### Exercise: the shear strain between [100] and [001] that gives Fe3Co2Ni (P4/mmm) a chosen mean nearest-neighbour distance

At what shear strain between [100] and [001] is the mean nearest-neighbour distance of Fe3Co2Ni (P4/mmm) equal to 2.436 Å, within 0.002 Å? We answer with r2SCAN runs in VASP. Only the settings 0, +1.8, +3.6 and +5.4 % can be used for runs.

A first run at 0 % yields 2.450 Å. Since the first run sat at the end of the range and came out too high, the search can move in one direction only. Step: +3.6 %, giving 2.422 Å. Drawing a straight line through the last two points puts the target near +1.8 %. We run the nearest setting, +1.8 %, and get 2.436 Å. This matches 2.436 Å within the tolerance, which ends the search.